To identify a crystal with an ionisation energy of 6.30 eV (tolerance 0.08 eV) among 12 films with (11-20) faces, PBE calculations were run in GPAW 26.7.0 for one candidate at a time.

Previously calculated values of the band gap for the candidates are summarised below.

| candidate | crystal structure | film | band gap (eV) |
|---|---|---|---|
| Li2Ga2Se3S(11-20) | – | 8 Å, S at the surface | 1.4 |
| YAlO3(11-20) | – | 11 Å, O at the surface | 4.0 |
| CsNaCl2(11-20) | R-3m | 4.4 Å | 4.5 |
| CaCdAsCl(11-20) | P-6m2 | 9.3 Å | 1.5 |
| BaMgC2O6(11-20) | R-3m | 5.1 Å | 3.9 |
| Al2InAs3(11-20) | P3m1 | 6.2 Å | 0.5 |
| AlAgO2(11-20) | R-3m | 4.4 Å | 1.5 |
| In2BAs3(11-20) | P3m1 | 6.1 Å | 0.3 |
| Li5Ga5Te8Se2(11-20) | – | 11 Å, Se at the surface | 0.7 |
| SiGe(11-20) | P-3m1 | 11.9 Å, H-capped | 0.9 |
| TlBiSe2(11-20) | R-3m | 8.6 Å | 1.2 |
| K4ZnP2(11-20) | R-3m | 8.5 Å | 0.3 |

Candidates were selected using the trend found earlier for films with (11-20) faces: a larger band gap mostly came with a higher ionisation energy.

The search began with SiGe(11-20), which gave 4.46 eV. The next candidate, BaMgC2O6(11-20), was chosen for its larger band gap of 3.9 eV, because the previous value was too low. It gave 6.35 eV. This value agreed with the target of 6.30 eV within the tolerance, and the crystal was taken as the one sought.